Search among 12 crystals that contain lead for a volume per atom of 11.85 Å³, within 0.90 Å³. Method: MACE-MPA-0 in MACE, one candidate per run. Known mean atomic mass for all candidates:

\begin{tabular}{lrr}
\hline
candidate & structure & mean atomic mass (u) \\
\hline
CdSnPb4Te6 & P-3m1 & 152.13 \\
SnPbO3 & P4/mbm & 74.78 \\
CaTi2PbO6 & P4/mmm & 43.90 \\
BaSrPb2O6 & Imm2 & 73.53 \\
RuPbO3 & cubic perovskite & 71.25 \\
Al2SnPbO6 & I-42m & 47.59 \\
Sc2PbB2Se7 & R32 & 72.63 \\
Mg3SnPb2Se6 & C2/m & 89.99 \\
MgIrPb2O6 & Fm-3m & 72.69 \\
CaPbO3 & cubic perovskite & 59.05 \\
SiPbO4 & I4\_1md & 49.88 \\
Pb2BiAsO6 & P4/mmm & 79.43 \\
\hline
\end{tabular}

Earlier results for crystals that contain lead show that those with a higher mean atomic mass mostly have a larger volume per atom. This guides the choice of candidates.

First candidate: Pb2BiAsO6. Its volume per atom is 15.06 Å³. Above target. RuPbO3, whose mean atomic mass is lower at 71.25 u, gives 12.84 Å³. A candidate with a lower mean atomic mass should bring the value down. The next one is CaPbO3, whose mean atomic mass is 59.05 u, and it gives 15.24 Å³. Against the rule of thumb, CaPbO3 lies further from the target. So mean atomic mass does not decide alone. The search goes on. A candidate with a lower mean atomic mass should bring the value down. The next one is Al2SnPbO6, whose mean atomic mass is 47.59 u, and it gives 10.93 Å³. From a straight line through the last two points, the target corresponds to a mean atomic mass of about 50.04 u. SiPbO4, at 49.88 u, comes nearest among those left and yields 11.48 Å³. With a target of 11.85 Å³, this crystal meets the criterion, and no further crystals are needed.